Among 12 crystals of space group Pna2_1, a crystal is sought with a band gap of 3.835 eV, within a tolerance of 0.100 eV. The band gap of each candidate is calculated in turn with r2SCAN, using VASP 6.6.1.

Previous calculations supply the following values of the volume per atom for the candidates.

```
candidate  volume per atom (Å³)
MgGeN2                    11.73
LiAlSe2                   23.21
MgGeAs2                   24.72
ScAlN2                    12.17
CdSb2                     36.01
MgGeSb2                   31.53
LiGaO2                    10.77
CdAs2                     27.50
MgGeP2                    22.07
GaInN2                    13.37
ZnSnN2                    13.51
BeSiN2                     8.35
```

For crystals of space group Pna2_1, earlier results suggest that a larger volume per atom usually accompanies a smaller band gap, and the candidates are chosen with this in mind.

1. For GaInN2, the first candidate, the calculation yields 0.980 eV.
2. Being too low, this value points to a crystal with a smaller volume per atom. BeSiN2, with 8.35 Å³, is calculated next and gives 5.811 eV.
3. The last two results, joined by a straight line, point to a volume per atom of about 10.40 Å³. This is best matched among the remaining candidates by LiGaO2 (10.77 Å³), for which the value is 3.918 eV.

The result matches the target of 3.835 eV, so this crystal is the one sought.